# Finding the biaxial strain in the (100) plane that gives PbBiClO2 (Cmcm) a chosen minimum direct gap

In this example, the question is at which biaxial strain in the (100) plane the minimum direct gap of PbBiClO2 (Cmcm) reaches 1.937 eV, within 0.006 eV. To answer it, we run calculations with PBEsol in VASP 6.6.1. Keep in mind that runs can only be done at the following settings: -3, -2, -1 and 0 %.

Our first try is at 0 %, and it gives 1.971 eV.

With the first run at the end of the range and its value too high, the settings on one side are all that is left. The run with −1 % gives 1.934 eV.

That is within the tolerance of the target, so the search is finished.

If we interpolate between the runs, the setting for exactly 1.937 eV comes out at about −0.92 %.